The aim was to identify, among 15 crystals of space group R-3, a crystal whose band gap equals 5.653 eV to within 0.200 eV. Calculations at the HSEsol level were run with VASP for one candidate at a time. The calculations were based on structures relaxed in advance with PBE.

The mean atomic mass, already known for each candidate, is listed in the following table.

| candidate | mean atomic mass (u) |
|---|---|
| TiZnO3 | 32.2 |
| ZnPtF6 | 46.8 |
| LaIrPb2O6 | 84.2 |
| Hf8O13 | 77.9 |
| La2GaInO6 | 55.8 |
| YScB2O6 | 25.1 |
| Ti8O13 | 28.1 |
| LaScB2O6 | 30.1 |
| CdPtF6 | 52.7 |
| NaNbO3 | 32.8 |
| CaSnO3 | 41.4 |
| La2ScAlO6 | 44.6 |
| CdSnO3 | 55.8 |
| BaSnF6 | 46.3 |
| La2HfPbO6 | 76.0 |

The selection is guided by earlier results for crystals of space group R-3, in which a higher mean atomic mass mostly went with a smaller band gap.

The first candidate was La2HfPbO6, for which a band gap of 3.552 eV was obtained.

Since the last result was too low, a candidate with a lower mean atomic mass was taken. For La2GaInO6 (55.8 u), 4.609 eV was obtained.

Drawing a straight line through the previous two results pointed to a mean atomic mass of about 35.8 u. Among those left, NaNbO3 (32.8 u) was closest. Its result was 5.577 eV.

The target of 5.653 eV is thus met within the tolerance, and the search is concluded after three runs.